Which of the point defects in crystals that contain nitrogen has the wanted defect formation energy

Here I look among 10 point defects in crystals that contain nitrogen for one with a defect formation energy of 1.0 eV within 0.2 eV, calculating each candidate in turn with PBE in VASP 6.6.1.

I start from the outward shifts of the neighbours found in earlier calculations, listed here for each candidate.

```
candidate   crystal structure                                                                               defect  mean outward shift of neighbours (Å)
Al4PN3                     Pm  Al vacancy (site 4 of 4), +1.5% biaxial strain in the (001) plane, cell of 31 atoms                                   0.4
ZrTiN2                   Amm2                                           Ti vacancy (site 1 of 3), cell of 23 atoms                                   0.1
TaNbN2                  P-6m2                                                         Ta vacancy, cell of 31 atoms                                   0.1
AlGa4InN6                P3m1                                           Ga vacancy (site 1 of 4), cell of 35 atoms                                   0.3
Mg4Si3SnN8                 C2                                    Sn-on-Mg antisite (site 1 of 3), cell of 32 atoms                                   0.2
GaAlN2                   P3m1                                    Ga-on-Al antisite (site 2 of 3), cell of 48 atoms                                   0.1
ZrHfN2               I4_1/amd                                                          N vacancy, cell of 31 atoms                                   0.0
InAlN2                   P3m1                                           In vacancy (site 3 of 3), cell of 35 atoms                                   0.1
Al2Ga3InN6                 Cm                                  N vacancy (next to 1 Al and 3 Ga), cell of 23 atoms                                   0.0
GaInN2                   P3m1                                            N vacancy (site 3 of 6), cell of 35 atoms                                  -0.1
```

I choose using a trend from earlier results for point defects in crystals that contain nitrogen: where the outward shift of the neighbours is larger, the defect formation energy is mostly higher as well.

For the Sn-on-Mg antisite in Mg4Si3SnN8, my first candidate, I obtain 4.2 eV. To bring the value down I need a smaller outward shift of the neighbours, so I calculate the N vacancy in GaInN2 (-0.1 Å) and find 1.1 eV. This is the crystal I was looking for, found after two runs.